Question: which of 11 crystals of space group I-4m2 has a mean nearest-neighbour distance of 2.6221 Å, within 0.0200 Å? The mean nearest-neighbour distance is calculated with LAK in VASP, one candidate at a time. The mean atomic mass of each candidate is already known:

```
candidate  mean atomic mass (u)
GaSi                      48.90
Si2Ge2SnC                 55.36
ZrHfSe4                   97.60
In5Sb3As2                108.92
Al3SbAs2                  58.76
YAgSO                     61.21
Ga5As2P3                  59.14
In2CuPSe2                 80.35
Ga2BP3                    40.53
In5As2P3                  81.69
Ga3As2P                   65.00
```

The choice uses a trend from earlier results for crystals of space group I-4m2: where the mean atomic mass is higher, the mean nearest-neighbour distance is mostly larger.

First candidate: Ga5As2P3, with 2.4198 Å.

To raise the result, the next crystal has a higher mean atomic mass: In5As2P3, 81.69 u, giving 2.6179 Å.

The search is over: this is the crystal sought. Total: two runs.